# Finding the share of Os replaced by Fe that gives In3Os (P4_2/mnm) a wanted extinction coefficient at 193 nm

The task: find the share of Os replaced by Fe at which In3Os (P4_2/mnm) has an extinction coefficient at 193 nm of 2.50, to within 0.01. Each run is a TM calculation in VASP 6.6.1. All structures had first been relaxed with a separate method, r2SCAN. The choice is limited to 0, 25, 50 and 100 %, the only settings at which runs can be made.

A first run at 50 % gives 2.38. That is too low, and one run does not show which way to go, so we try 25 %. It gives 2.45. A linear estimate from the last two runs points to about 7 %, so we run at 0 %, the closest setting, and get 2.50. That is close enough to the target of 2.50, and we are done after three runs.